### Finding the biaxial strain in the (0001) plane at which WMoS4 (P-6m2) reaches a target band gap

Here the biaxial strain in the (0001) plane is varied until the calculated band gap of WMoS4 (P-6m2) lies within 0.003 eV of 0.722 eV. All runs use LDA in FLEUR. Before these calculations, the crystal structures had been relaxed with a different method, PBE+D3(BJ). Runs are possible only at the following settings: 0, +0.5, +1 and +1.5 %.

A first calculation at 0 % yields 0.735 eV.
With the starting setting at the edge of what is available and its result above the target, the search can only proceed in one direction. It moves to +1 %, where the calculation returns 0.721 eV.
The value is close enough to the target, and the workflow ends the search at this point.